Goal: find the strain along [0001] under uniaxial stress that brings the volume per atom of CuS (P6_3/mmc) to 17.56 Å³ within 0.02 Å³, using MACE-MPA-0 calculations in MACE 0.3.16. For this check, calculations are possible at 0, +1.2, +2.4 and +3.6 % only, and I cannot add intermediate settings.

My first setting was +2.4 %, which gives 17.41 Å³. The value so far is too low. Since stretching a crystal usually gives it more volume, I moved to +3.6 %, which gave 17.56 Å³. This value is acceptable, and I stopped the search.